The question addressed here is what share of Te replaced by Se gives MoTe2 (single layer) a band gap of 1.227 eV, to within 0.020 eV. Each step is a calculation with PBE, carried out in VASP 6.6.1. The available settings are limited to 0, 16.7, 50, 83.3 and 100 %.

Starting at 100 %, the value obtained is 1.450 eV.

The first run used a setting at one end of the available range, and its value was too high. Only settings on one side therefore remain, and the next is 50 %, which gives 1.230 eV.

That lies close enough to 1.227 eV, and the search stops after two runs.